**Strain along [0001] under uniaxial stress and the mean nearest-neighbour distance of Al3Pt2 (P-3m1)**

Target: a mean nearest-neighbour distance of 2.4801 Å (within 0.0030 Å) for Al3Pt2 (P-3m1). The strain along [0001] under uniaxial stress is varied and each setting is calculated with HSE06 in VASP. Calculations are available only at -2.4, -1.2, 0, +1.2 and +2.4 %.

At 0 %, the starting point, the result is 2.5138 Å. The value so far is too high. Since stretching a crystal usually moves its atoms apart, the next run uses -1.2 %, which gives 2.4964 Å. A linear estimate through the last two points gives about -2.3 %, so the next run is at -2.4 %. It yields 2.4786 Å. This satisfies the tolerance. No more settings are tried.